Using UPET 0.3.1 at the PET-MAD-S 1.6 level, we search for the biaxial strain in the (001) plane that brings the density of TiCoSb (half-Heusler) to 7.687 g/cm³ within 0.010 g/cm³. We considered exclusively the values -0.75, 0, +0.75 and +1.5 %.

The first run, at 0 %, gives 7.599 g/cm³. Because stretching a crystal usually lowers its density, a result that is too low points to −0.75 % as the next setting. This run gives 7.687 g/cm³. Agreement with the target of 7.687 g/cm³ is within the tolerance, which concludes the search after two runs.